The biaxial strain in the (100) plane at which the volume per atom of In2AsP (I-42d) equals 27.394 Å³ within 0.020 Å³ is sought. Calculations are carried out with GFN1-xTB in tblite 0.8.0. Runs are restricted to the settings 0, +0.8, +1.6 and +2.4 %.

The initial setting is +2.4 %, for which the calculation gives 27.650 Å³. The next setting is +0.8 %, since the value so far is too high and stretching a crystal usually gives it more volume. The run with +0.8 % returns 27.387 Å³. This result is accepted as within the tolerance, and the search is concluded. The setting at which exactly 27.394 Å³ would be reached is estimated at about +0.843 % by interpolating between the runs.